Among 12 films that contain gallium, the one with a band gap of 1.431 eV, within 0.090 eV, is sought. Candidates are calculated one after another with PBEsol, using the unnamed code. The candidates and their mean nearest-neighbour distances, taken from earlier calculations, are as follows.

| candidate | crystal structure | film | mean nearest-neighbour distance (Å) |
|---|---|---|---|
| Ti4GaSn(10-10) | – | 8 Å, Sn at the surface | 2.5913 |
| AlGaAsP(010) | Cm | 5.9 Å | 2.3660 |
| YGaO3(001) | C2/m | 6.0 Å | 1.8966 |
| AlGaIn3Sb5(11-20) | R3m | 9.0 Å | 2.7295 |
| NaLiGa8(010) | C2/m | 6.3 Å | 2.6365 |
| ThGaRh(10-10) | P-62m | 12.3 Å | 2.7116 |
| GaInAg2Se4(100) | I-4 | 6.0 Å | 2.4193 |
| Ga2AsP(11-20) | P3m1 | 7.8 Å | 2.3485 |
| AlGa4InAs6(010) | Cm | 6.1 Å | 2.4584 |
| AlGa2In2P5(010) | Cm | 4.0 Å | 2.3323 |
| TaGaO4(110) | I4_1/amd | 9.1 Å | 1.8664 |
| ScGaIn2N4(11-20) | R-3m | 6.4 Å | 2.0566 |

Among films that contain gallium, earlier calculations indicate that those with a larger mean nearest-neighbour distance generally have a smaller band gap, and the selection was made on this basis. The first calculation, for ThGaRh(10-10), yields a band gap of 0.000 eV. To raise the result, a candidate with a smaller mean nearest-neighbour distance is selected: Ga2AsP(11-20) (2.3485 Å), giving 1.485 eV. Its value lies within the tolerance, and it is thus the crystal sought.